The task is to find, among 14 crystals that contain oxygen, a crystal with a shear modulus of 32 GPa within 3 GPa. We calculate one candidate after another with MACE-MPA-0, using MACE. The table below lists the formation energy for each candidate, taken from earlier calculations.

```
candidate    structure  formation energy (eV/atom)
CdSiH2O4            Pm                       −1.70
Li2TaSbO6          R-3                       −2.33
LaMgNO          P4/mmm                       −1.80
La4Zr3HfO14       R-3m                       −3.68
Sc3NO3            R-3m                       −3.08
BaSrAu4O8          I-4                       −1.20
MgHgC2O6           R-3                       −1.66
ZrSi2GeO8         Cmm2                       −2.58
Sr2HfSnO6         C2/m                       −2.98
Zr2Si3O10         Imm2                       −3.04
CuBiO2            Pnma                       −0.85
CuSnO2            I4mm                       −1.03
Hf2SiGeO8         P2/c                       −3.06
YTlO3              R32                       −2.21
```

Earlier results for crystals that contain oxygen show that those with a higher formation energy mostly have a lower shear modulus. I use this to guide the choice.

We start with CdSiH2O4, whose shear modulus comes out at 64 GPa.

With the result above the target, we turn to a higher formation energy. The candidate CuBiO2 has a formation energy of −0.85 eV/atom and gives 18 GPa.

A linear estimate from the last two results points to a formation energy of about −1.11 eV/atom. CuSnO2 comes closest among those left, with −1.03 eV/atom, and gives 31 GPa.

This matches 32 GPa within the tolerance, so the search ends here after three runs.